### Finding the biaxial strain in the (0001) plane for a target minimum direct gap in Si4SnC5 (R3m)

For Si4SnC5 (R3m), the minimum direct gap depends on the biaxial strain in the (0001) plane. This search finds the biaxial strain in the (0001) plane that gives a minimum direct gap of 2.476 eV, within 0.010 eV. The calculations are done with GFN1-xTB in tblite 0.8.0. The available settings are limited to -1.5, 0, +1.5 and +3 %.

At 0 %, the first run gives 2.589 eV. Since the value is too high, the setting has to change. Which way to change it is unknown after one run. The run at +3 % gives 2.729 eV. The linear estimate through the two latest points is −2.4 %. Rounded to an available setting, this is −1.5 %. The calculation there gives 2.479 eV. This value lies within the tolerance. The search is complete after three runs.